The task is to find, among 11 crystals of space group Amm2, a crystal with a band gap of 2.70 eV, to within 0.10 eV. Each candidate is calculated separately with PBE in VASP.

The table below lists the formation energy of each candidate from earlier calculations.

```
candidate      formation energy (eV/atom)
CsLuTi2O6                           -2.88
KYHf2O6                             -3.24
In3BiAs3P                           -0.06
Ag2AuSn                             -0.05
Na12CuAgHg2O8                       -1.01
AlIn3As3P                           -0.29
Be3HgO4                             -1.84
Zn2CdCuO4                           -0.99
Ti2TaRu3Ge3                         -0.52
Li5PS4Cl2                           -1.24
Mg5ZnAl2                             0.00
```

Among crystals of space group Amm2, a higher formation energy has mostly gone with a smaller band gap in earlier results. The search uses this to choose candidates. Starting with Mg5ZnAl2, we get 0.00 eV. Since the value is below the target, the next choice is Be3HgO4, whose formation energy is lower at -1.84 eV/atom. The result is 1.22 eV. This is too low, so the next candidate has a lower formation energy: CsLuTi2O6, with -2.88 eV/atom. It gives 2.76 eV. This is the crystal the search was looking for.